Calculations with SevenNet-l3i5 in SevenNet, done for one candidate at a time, are used to find which of 9 crystals with the Heusler structure has a Young's modulus of 72.88 GPa, within 4.00 GPa.

The table below lists the mean nearest-neighbour distance of each candidate, taken from earlier calculations.

\begin{tabular}{lr}
\hline
candidate & mean nearest-neighbour distance (Å) \\
\hline
TaAlFe2 & 2.557 \\
MgNi2Sn & 2.667 \\
NaLi2Sb & 2.963 \\
AlRu2W & 2.663 \\
Hf2NiRu & 2.792 \\
TiTaFe2 & 2.611 \\
Cr2CoPb & 2.706 \\
MnAlFe2 & 2.460 \\
FeRu2Sn & 2.676 \\
\hline
\end{tabular}

Among crystals with the Heusler structure, a larger mean nearest-neighbour distance has mostly gone with a lower Young's modulus in earlier results, and the search uses this as a guide. First comes MnAlFe2, whose Young's modulus comes out as 172.53 GPa. The next candidate, Cr2CoPb, has a larger mean nearest-neighbour distance (2.706 Å), as the last result was too high. It gives 82.82 GPa. This is too high, so a crystal with a larger mean nearest-neighbour distance comes next: Hf2NiRu, whose mean nearest-neighbour distance is 2.792 Å. It gives 82.31 GPa. For NaLi2Sb, chosen for its larger mean nearest-neighbour distance of 2.963 Å after a result that was too high, the calculation gives 26.80 GPa. After four runs, the search ends without a match. The results and the guiding rule place the mean nearest-neighbour distance of the wanted crystal between 2.792 Å and 2.963 Å, but no candidate not yet tried lies in that interval. Closest result: Hf2NiRu, with 82.31 GPa.